The task is to find the pressure that gives ZrSe2 (CdI2 type) a minimum optical phonon frequency of 142.74 cm⁻¹, to within 0.60 cm⁻¹. The runs use MACE-MPA-0+D3(BJ) in MACE. Calculations are available only at the following settings: 0, 1.5, 3 and 4.5 GPa.

A first calculation at 0 GPa yields 131.99 cm⁻¹. The opening run took the outermost setting and fell short of the target. This leaves a single direction open. Moving to 1.5 GPa gives 136.74 cm⁻¹.

From the last two runs, a linear estimate gives about 3.4 GPa. The closest available setting, 3 GPa, yields 139.96 cm⁻¹. Drawing a straight line through the last two results puts the target near 4.3 GPa. At the nearest setting, 4.5 GPa, the result is 143.06 cm⁻¹. The result is close enough to the target of 142.74 cm⁻¹, and the search stops here.